## Searching crystals of space group P6_3/mmc that contain nitrogen for a target minimum optical phonon frequency

The search covers 10 crystals of space group P6_3/mmc that contain nitrogen. The goal is a minimum optical phonon frequency of 113.83 cm⁻¹ within 8.00 cm⁻¹, calculated for each candidate in turn with PET-OMAD-S in UPET.

The following table shows, for each candidate, the volume per atom that earlier calculations report.

```
candidate  volume per atom (Å³)
TaN                        10.6
VZn3N3                     11.9
ScN                        13.1
AlCN2                       8.9
WN                         10.0
RuMoN2                      9.7
MoN                         9.8
Hf4AlN3                    13.4
AlSn2N                     18.2
Li3N                        8.4
```

Among crystals of space group P6_3/mmc that contain nitrogen, those with a larger volume per atom mostly have a lower minimum optical phonon frequency in earlier results, and this guides our choice. For TaN, the first candidate, you obtain 92.09 cm⁻¹. The value is too low. Next is MoN, whose volume per atom of 9.8 Å³ is smaller, and the result is 117.80 cm⁻¹. The value is close enough to 113.83 cm⁻¹, so this crystal is the answer.